Calculations with PET-OMAD-S in UPET 0.3.1 are used to find the biaxial strain in the (001) plane that gives CdTe (zinc blende) a maximum zone-centre phonon frequency without LO shift of 150.4 cm⁻¹, with a tolerance of 0.4 cm⁻¹. Runs are available at -2.4, -1.2, 0 and +1.2 % and at no intermediate or further settings.

The run at +1.2 % is the first and gives 142.6 cm⁻¹. With the first run at the edge of the range giving too low a value, the search could only move in one direction. 0 % was therefore used next and gave 143.4 cm⁻¹.

The direction was right, but a larger step is needed. At −2.4 %, the result is 150.6 cm⁻¹. This meets the target within the tolerance. The search stops here, with three runs made in total.